We are looking among 12 crystals of space group C2/m for one with a minimum direct gap of 1.137 eV, give or take 0.200 eV. Candidates are calculated one by one with rSCAN in VASP. We did not relax the structures in this step. That had already been done with r2SCAN.

The table gives the mean atomic mass of each candidate, which is known in advance.

```
candidate   mean atomic mass (u)
Al4GeO8                    23.73
Na2TaO3                    45.82
ZnSn2O3                    58.47
Sc4GeO8                    29.27
Sr2Nb2O7                   43.00
ZrPtSn2S8                  65.02
ZrPtSn2Se8                 96.29
HfPtSn2Se8                103.56
In4GeO8                    50.76
Mg2Nb2O7                   31.49
Ca2Nb2O7                   34.36
Ba2Nb2O7                   52.04
```

Among crystals of space group C2/m, those with a higher mean atomic mass mostly have a smaller minimum direct gap, judging by earlier results. That shapes which candidate we try.

Our first run is on Al4GeO8, which gives 4.792 eV. The result is above target, so a higher mean atomic mass is called for. ZrPtSn2S8 has 65.02 u and comes out at 1.065 eV. This is the crystal we were looking for, so the search stops after two runs.